We sought, among 15 crystals that contain zirconium, a crystal with a mean nearest-neighbour distance of 2.12 Å to within 0.03 Å. Candidates were calculated one after another with LDA using SIESTA 5.4.2.

The following table gives the known mean atomic mass of each candidate.

| candidate | mean atomic mass (u) |
|---|---|
| ZrTiSn2Te8 (P2/m) | 116.4 |
| Zr2Se3S (Cm) | 75.2 |
| ZrC (rock salt) | 51.6 |
| ZrNbO4 (P2_1) | 41.4 |
| ZrAl (Cmcm) | 59.1 |
| Zr2Ti2CuAg (P4mm) | 74.9 |
| ZrSn2 (Cmcm) | 109.5 |
| Sr2Zr2Te3Se3 (Amm2) | 97.7 |
| Sr2ZrNbO6 (I4/m) | 45.5 |
| ZrPt (Cmcm) | 143.2 |
| ZrHfV2Si2Ge2 (Pmm2) | 71.6 |
| BaCaZr2O6 (I-42m) | 45.6 |
| ZrWTe2S2 (Pm) | 99.1 |
| Zr2Hf2NbN5 (Cm) | 70.2 |
| ZrO2 (P2_1/c) | 41.1 |

Earlier results establish a tendency within crystals that contain zirconium: those with a higher mean atomic mass mostly have a larger mean nearest-neighbour distance. The candidates were chosen with this in mind. The first candidate, ZrSn2, gives a mean nearest-neighbour distance of 2.94 Å. With the value above the target, the search moved to ZrO2, a crystal with a lower mean atomic mass (41.1 u), which gives 2.07 Å. Fitting a straight line to the last two points, the target corresponds to a mean atomic mass near 45.0 u. Sr2ZrNbO6, at 45.5 u, is the nearest candidate left and yields 2.13 Å. The result lies within the tolerance, and this crystal is therefore the one sought.